At what pressure does the mean nearest-neighbour distance of CaSiO3 (cubic perovskite) reach 1.9210 Å, within 0.0010 Å? We answer this with HSE06 calculations in VASP. Keep the available settings in mind. They are 0, 3, 6 and 9 GPa, and nothing in between.

The first try is at 0 GPa, and it gives 1.9328 Å. The last value was too high. Since pressure usually brings the atoms closer together, the right move is toward 6 GPa. The result there is 1.9178 Å. The target is somewhere between the runs at 0 GPa and 6 GPa. We pick 3 GPa from that range. The result is 1.9251 Å. The settings 3 GPa and 6 GPa are neighbours, and the target of 1.9210 Å lies between their results. Neither result is within the tolerance, though. The closest is 6 GPa, with 1.9178 Å. A straight line between the two results reaches the target at about 4.7 GPa.